I went looking among 11 crystals that contain lutetium for one with an elastic constant C11 of 182.9 GPa (tolerance 7.0 GPa), running the unnamed code with PBEsol on one candidate after another.

I already had the mean nearest-neighbour distance of every candidate from previous calculations, listed below.

| candidate | mean nearest-neighbour distance (Å) |
|---|---|
| LuGaO3 (R3) | 2.013 |
| Lu2AlGaO6 (R3) | 1.993 |
| Lu2GaInO6 (P-6m2) | 2.049 |
| LuCo4P2 (P4_2/mnm) | 2.304 |
| LuNi2 (cubic Laves) | 2.604 |
| LaLuO3 (P-6m2) | 2.286 |
| LuGa2InO6 (P-3m1) | 1.990 |
| CsLuS2 (R-3m) | 2.870 |
| LuB2 (P6/mmm) | 2.103 |
| Lu5Sn3 (P6_3/mcm) | 3.006 |
| LuGaO3 (R-3) | 2.002 |

For crystals that contain lutetium, previous results suggest that a larger mean nearest-neighbour distance tends to mean a lower elastic constant C11, and I picked candidates accordingly.

The first candidate was Lu2AlGaO6. Its elastic constant C11 is 326.8 GPa. The result exceeded the target, and a candidate with a larger mean nearest-neighbour distance was chosen, LuCo4P2 at 2.304 Å. This gave 324.9 GPa. Too high. Next I took CsLuS2, whose mean nearest-neighbour distance is larger (2.870 Å), and got 87.9 GPa. From a linear estimate based on the last two results, the target should be near a mean nearest-neighbour distance of 2.643 Å. The closest remaining candidate is LuNi2, at 2.604 Å, which gave 209.0 GPa. I've now made four runs in total and found no crystal that fits. Given the rule I followed in choosing candidates, the results point to a mean nearest-neighbour distance somewhere from 2.604 Å to 2.870 Å, yet no remaining candidate sits in that interval. LuNi2 came nearest, with 209.0 GPa.